Estimated Vickers hardness across crystals of three elements: searching for a target value

To find which of 11 crystals of three elements has an estimated Vickers hardness of 26.6 GPa within 0.5 GPa, I calculated the estimated Vickers hardness for one candidate at a time with PET-OMat-S in UPET.

Here are the mean nearest-neighbour distances of the candidates, taken from calculations done before:

\begin{tabular}{lrr}
\hline
candidate & structure & mean nearest-neighbour distance (Å) \\
\hline
Si6GeC7 & I-4m2 & 1.90 \\
Ga5In3Sb8 & I-4m2 & 2.74 \\
Si9Ge2Sn & Cm & 2.39 \\
Ga2InP3 & P6\_3mc & 2.42 \\
Ga7Sb6P & R3m & 2.62 \\
Al4SbAs3 & P-43m & 2.52 \\
GaAlN2 & Pmn2\_1 & 1.91 \\
GaBP2 & P3m1 & 2.09 \\
Si3Ge8C & Pm & 2.29 \\
AlInAs2 & P3m1 & 2.54 \\
Si3GeC2 & C222\_1 & 2.00 \\
\hline
\end{tabular}

For crystals of three elements, previous results suggest that the mean nearest-neighbour distance and the estimated Vickers hardness tend to move in opposite directions. So a candidate with a larger mean nearest-neighbour distance is likely to have a lower estimated Vickers hardness.

The calculation for Ga7Sb6P, the first candidate, gives 4.4 GPa. That is too low, so the next candidate should have a smaller mean nearest-neighbour distance: Si6GeC7, with 1.90 Å. It gives 26.6 GPa. So this crystal is the one, found after two runs.